Calculations with PBE+D3(BJ) in CP2K, one candidate at a time, are used to find which of 15 crystals that contain germanium has an effective electron mass of 0.177 mₑ, allowing 0.010 mₑ. The geometry of each crystal came from an earlier relaxation with PBE, a method other than the one used for the values here. What earlier calculations tell us about the band gap of the candidates is summarised in this table.

\begin{tabular}{lr}
\hline
candidate & band gap (eV) \\
\hline
Si6GeSnO16 (Fmmm) & 3.280 \\
Li2GeTeO6 (R3) & 1.685 \\
Ga2Cd3GeO8 (Cm) & 0.340 \\
BaSr2MgGe2O8 (P-3m1) & 3.662 \\
Si3Ge3N8 (Imm2) & 2.053 \\
ZnGa2Cd2GeO8 (Cm) & 0.564 \\
Zn2Ga2CdGeO8 (Cm) & 0.626 \\
Li2Al2SiGe3O12 (P1) & 3.556 \\
Al4Si2GeSnO14 (Cm) & 2.925 \\
SiGe2SnO8 (Pmmm) & 1.327 \\
SiGe3N4O2 (P1) & 3.100 \\
ZnGeO3 (C2/c) & 2.090 \\
Si3Ge3N8 (R-3m) & 2.540 \\
SiGe5N8 (R-3m) & 2.102 \\
Zn3Ga2GeO8 (Cm) & 0.933 \\
\hline
\end{tabular}

The choice is guided by a trend seen in earlier results for crystals that contain germanium: those with a larger band gap mostly have a larger effective electron mass as well. To start with, ZnGeO3 is calculated and gives 0.288 mₑ. Being too high, the result points towards a smaller band gap, so Zn3Ga2GeO8 is tried next. Its band gap is 0.933 eV, and it yields 0.183 mₑ. This is within the tolerance of the target value, so this crystal is the answer.